Target: a lattice parameter c of 14.498 Å ± 0.010 Å for YAl5N6 (P-3m1). Setting varied: pressure. Method: rev-vdW-DF2 in CP2K 2026.2. Runs are available only at 0, 4, 8 and 12 GPa.

A first calculation at 0 GPa yields 14.650 Å.

The result so far is too high. Since pressure usually shortens the lattice parameters, the next run uses 4 GPa, which gives 14.571 Å.

From the last two runs, a straight line places the target at roughly 7.7 GPa, so the nearest available setting, 8 GPa, is run next and gives 14.498 Å.

This meets the target of 14.498 Å within the allowed deviation. No further runs are needed.